## Searching crystals that contain tantalum for a given effective electron mass

The workflow calculates the effective electron mass of 9 crystals that contain tantalum, one at a time. It stops when a result lies within 0.010 mₑ of 0.470 mₑ. The calculations use r2SCAN+rVV10 in VASP. Structure relaxation was done in a separate step with PBEsol. Earlier calculations provide the starting data. The table lists the minimum direct gap for each candidate.

```json
[
  {"candidate": "RbLiTa2O6 (Pmm2)", "minimum direct gap (eV)": 2.752},
  {"candidate": "KLiTa2O6 (Pmm2)", "minimum direct gap (eV)": 2.757},
  {"candidate": "TaNbN2 (Imm2)", "minimum direct gap (eV)": 0.850},
  {"candidate": "Ba2ScTaO6 (Pmm2)", "minimum direct gap (eV)": 1.663},
  {"candidate": "TaAlGe2O6 (Fm-3m)", "minimum direct gap (eV)": 2.361},
  {"candidate": "LuTaO4 (I4_1/amd)", "minimum direct gap (eV)": 4.852},
  {"candidate": "Lu3TaO7 (C222_1)", "minimum direct gap (eV)": 3.850},
  {"candidate": "TaInGe2O6 (P4/mmm)", "minimum direct gap (eV)": 1.926},
  {"candidate": "Cs2TaNbO6 (P4/mmm)", "minimum direct gap (eV)": 1.723}
]
```

Among crystals that contain tantalum, a larger minimum direct gap mostly goes with a larger effective electron mass. The search uses this to choose the next candidate. Lu3TaO7 is calculated first. It gives 1.343 mₑ. Since the value is too high, the next crystal needs a smaller minimum direct gap. TaNbN2 has a minimum direct gap of 0.850 eV. Its calculated value is 0.471 mₑ. The sought crystal has been found. No further candidates are checked.